Finding the right strain along [0001] under uniaxial stress for the volume per atom of SiC (wurtzite)

At what strain along [0001] under uniaxial stress does the volume per atom of SiC (wurtzite) reach 10.596 Å³, within 0.020 Å³? Calculations with revPBE in GPAW 26.7.0 answer the question. Runs were possible at a fixed set of values, namely -2.4, -1.2, 0, +1.2 and +2.4 %.

At +1.2 %, the first calculation yields 10.797 Å³. The result is too high. Basic physics says that stretching a crystal usually gives it more volume. This makes -1.2 % the sensible next setting. It returns 10.584 Å³. That is within the tolerance, so the search ends here.